**Search over strain along [111] under uniaxial stress for a wanted band gap of GaAs (zinc blende)**

The question was at which strain along [111] under uniaxial stress the band gap of GaAs (zinc blende) reaches 0.514 eV, within 0.020 eV. It was answered by calculations with SG4 in VASP. The answer has to be looked for among 0, +1.2, +2.4 and +3.6 %, since runs are possible at these settings only.

The first run, at +1.2 %, gave 0.410 eV.

Too low a value was obtained, and one run does not show which way to go. A second run at +3.6 % gave 0.192 eV.

A straight line through the last two results gives about +0.1 % for the target. The nearest available setting is 0 %, which gave 0.508 eV.

This lies within the tolerance, and the search was stopped after three runs.